### Candidates for a target minimum direct gap among crystals that contain zirconium

Objective: identify which of 13 crystals that contain zirconium has a minimum direct gap of 5.01 eV, within 0.20 eV. The minimum direct gap is calculated with PBE in Quantum ESPRESSO 7.5, one candidate at a time. Formation energy for each candidate, from earlier calculations:

| candidate | formation energy (eV/atom) |
|---|---|
| ZrHf2SiO8 (Amm2) | -3.07 |
| Na2ZrAlBO6 (R3m) | -2.49 |
| ZrO2 (fluorite) | -3.37 |
| Zr3SiGe2O12 (P2) | -2.60 |
| ZrTiS4 (P2_1/m) | -1.34 |
| Ba3Zr2SnO9 (P4/mmm) | -2.92 |
| Zr3SiO8 (Amm2) | -3.02 |
| ZrS2O6 (Pa-3) | -1.88 |
| Zr3GeO8 (Amm2) | -2.84 |
| ZrHf3O8 (Cm) | -3.43 |
| BaSrZr2O6 (Cmmm) | -3.28 |
| ZrSi2C3 (P6_3mc) | -0.06 |
| SrZrAl2O6 (I-42m) | -2.98 |

The choice of candidate follows a trend seen in earlier results for crystals that contain zirconium. There, a higher formation energy mostly comes with a smaller minimum direct gap.

The search starts with SrZrAl2O6, which gives 2.86 eV. Since the value falls short of the target, ZrO2 is chosen next for its lower formation energy of -3.37 eV/atom. Result: 3.75 eV. The result is below the target, so the next candidate has a lower formation energy: ZrHf3O8, at -3.43 eV/atom. It gives 4.94 eV. This is the crystal sought, and the search ends.